A crystal with a specified longitudinal speed of sound from among crystals of space group I4/mmm

Calculations with LAMMPS at the EAM level were carried out candidate by candidate to find which of 12 crystals of space group I4/mmm has a longitudinal speed of sound of 5.46 km/s within 0.05 km/s.

The mean atomic mass of each candidate, which was already known, is listed in the following table.

```
candidate,mean atomic mass (u)
Ta8W,181.27
CuPd3,95.70
Cu4Ag5,88.17
AlPd7,96.49
Co2Ag,75.25
FeCo4Ni4,58.48
Al4Pt,60.60
CoCu3,62.39
AlAg8,98.88
Cu2AgPt,107.51
TaW2,182.88
AlCu8,59.48
```

In earlier results for crystals of space group I4/mmm, crystals with a higher mean atomic mass mostly had a lower longitudinal speed of sound, which guides the selection here.

The first candidate is AlCu8, with a calculated longitudinal speed of sound of 5.07 km/s.

Being too low, this led us to a candidate with a lower mean atomic mass, namely FeCo4Ni4 (58.48 u), for which the calculation gives 5.47 km/s.

Since this lies within the tolerance, this crystal is the one that was looked for, and two runs were needed in all.